Selecting from crystals of space group P4/mmm by mean nearest-neighbour distance

The search covers 11 crystals of space group P4/mmm. For each candidate, VASP calculates the mean nearest-neighbour distance with revTPSS. The target is 3.1537 Å, with a tolerance of 0.0400 Å. Each candidate's mean atomic mass is available before the search starts. The values are as follows.

\begin{tabular}{lr}
\hline
candidate & mean atomic mass (u) \\
\hline
SnPbTe2 & 145.3 \\
HfSnPb2O6 & 80.8 \\
KLaTi2O6 & 37.0 \\
TiNbC2 & 41.2 \\
Hf2CN & 95.7 \\
TiRu5W4 & 128.9 \\
FeRe2SnC & 111.8 \\
ZrMoN2 & 53.8 \\
ZrNbC2 & 52.0 \\
HfNbC2 & 73.9 \\
Sn4Se3S & 93.0 \\
\hline
\end{tabular}

Earlier results cover crystals of space group P4/mmm. They show that a higher mean atomic mass mostly comes with a larger mean nearest-neighbour distance. The workflow uses this to pick candidates. Candidate one is HfNbC2. It yields 2.2626 Å. The target is higher than this result. The next choice is SnPbTe2, whose mean atomic mass is higher, at 145.3 u. It gives 3.2102 Å. The last two results define a straight line in mean atomic mass. This line meets the target near 141.0 u. TiRu5W4 is nearest to that, at 128.9 u, and gives 2.6715 Å. Search outcome: no match. The wanted crystal should have a mean atomic mass between 128.9 u and 145.3 u, according to the results and the rule that guided the search. The remaining candidates all lie outside this range. Of the crystals computed, SnPbTe2 came closest, with 3.2102 Å.